Which of 10 crystals that contain magnesium has a formation energy of −2.30 eV/atom, within 0.09 eV/atom? The formation energy is calculated for one candidate at a time with MACE-MPA-0 in MACE.

The volume per atom of each candidate is known from earlier calculations and is listed in the following table.

```
candidate      structure  volume per atom (Å³)
Mg2ZrO4             Imma                12.225
MgZn4SeS4            R3m                21.540
Mg5Pb                R32                23.979
MgSc2GeO6         P4/mmm                10.509
Mg2ZnHgO4           Amm2                14.293
MgCdCu4Si2Se8         Pm                22.919
MgCuO2                Cm                12.008
Mg2Ag5              C2/m                18.182
Mg5Zn2O7            C2/m                 9.785
Mg2ZnCdS2O2           Pm                17.732
```

The choice of the next candidate follows a tendency seen in earlier results for crystals that contain magnesium, where a larger volume per atom mostly goes with a higher formation energy.

We start with Mg2Ag5, which gives −0.18 eV/atom. The value exceeds the target, so we turn to a smaller volume per atom and calculate Mg5Zn2O7 (9.785 Å³), which yields −2.44 eV/atom. The last two results define a straight line that reaches the target at a volume per atom of about 10.305 Å³. The nearest candidate still available is MgSc2GeO6, with 10.509 Å³, and its result is −2.35 eV/atom. This value agrees with the target of −2.30 eV/atom within the tolerance, so this crystal is the one looked for.